Searching among crystals of space group Imm2 that contain phosphorus for a chosen Young's modulus

Here, 16 crystals of space group Imm2 that contain phosphorus are candidates for a Young's modulus of 90 GPa, with a tolerance of 4 GPa. Their Young's moduli are calculated singly with PET-MAD-S 1.6, run in UPET, until one fits.

The following table gives the formation energy for every candidate, taken from earlier calculations.

| candidate | formation energy (eV/atom) |
|---|---|
| Ga6In2BiAs6P | −0.34 |
| Ta2AsP | −0.82 |
| In3SbAsP | −0.30 |
| Al5P4N | −0.77 |
| Al3As2P | −0.65 |
| AlGaInP3 | −0.53 |
| Al3SbAsP | −0.49 |
| Ga3SbAsP | −0.35 |
| Al5As4P | −0.64 |
| In3As2P | −0.38 |
| Al2In6Sb2As5P | −0.36 |
| Ga5SbAs2P2 | −0.40 |
| Ga2BP3 | −0.38 |
| Al3P2N | −0.85 |
| Al2GaSb2P | −0.33 |
| Al4GaP4N | −0.68 |

Previous results for crystals of space group Imm2 that contain phosphorus reveal that the formation energy and the Young's modulus tend to move in opposite directions, those with a higher formation energy mostly having a lower Young's modulus. This helps to narrow the search.

For Ga2BP3, the first crystal examined, the result is 174 GPa. The last result lies above the target, which points to a crystal with a higher formation energy. In3SbAsP, at −0.30 eV/atom, produces 66 GPa. A linear estimate from the last two results gives a formation energy of about −0.32 eV/atom. Al2GaSb2P is nearest among those left. Its formation energy is −0.33 eV/atom, and it gives 84 GPa. Since the value is too low, the next candidate should have a lower formation energy. Ga3SbAsP, with −0.35 eV/atom, gives 98 GPa. With the value above the target, Ga6In2BiAs6P is chosen for its higher formation energy of −0.34 eV/atom. Its result is 87 GPa. This crystal is therefore the one sought, and the search ends here.